The goal is a crystal with a maximum zone-centre phonon frequency without LO shift of 401.28 cm⁻¹, within 40.00 cm⁻¹, from among 10 crystals of space group I-42d. Each candidate is computed separately using SevenNet-l3i5 in SevenNet 0.13.0. The mean nearest-neighbour distance of each candidate is known from earlier calculations and is listed below.

```
candidate,mean nearest-neighbour distance (Å)
CdGeP2,2.42
MgSiAs2,2.45
CuGeP2,2.30
CaGeH2O4,1.44
MgSiN2,1.85
LiInTe2,2.79
GePbH2O4,1.47
InAgS2,2.53
Mg2GeO4,1.84
AlCuTe2,2.61
```

The choice is guided by earlier results for crystals of space group I-42d. In these, a larger mean nearest-neighbour distance mostly accompanies a lower maximum zone-centre phonon frequency without LO shift. For the first candidate, CaGeH2O4, the calculated maximum zone-centre phonon frequency without LO shift is 1415.91 cm⁻¹. This is too high, so a crystal with a larger mean nearest-neighbour distance is next: InAgS2, with 2.53 Å. It gives 295.35 cm⁻¹. The last two results, taken on a straight line, point to a mean nearest-neighbour distance near 2.43 Å. The next candidate is therefore CdGeP2, at 2.42 Å, which gives 319.03 cm⁻¹. The result falls short of the target. The next candidate should have a smaller mean nearest-neighbour distance, and CuGeP2, at 2.30 Å, is chosen. It yields 343.44 cm⁻¹. This is too low, so a crystal with a smaller mean nearest-neighbour distance is next: MgSiN2, with 1.85 Å. It gives 840.27 cm⁻¹. No crystal was found. The mean nearest-neighbour distance sought lies between 1.85 Å and 2.30 Å, according to the results obtained and the rule that directed the search. There is no untried candidate within these bounds. Of the crystals computed in five runs, CuGeP2 came closest, with 343.44 cm⁻¹.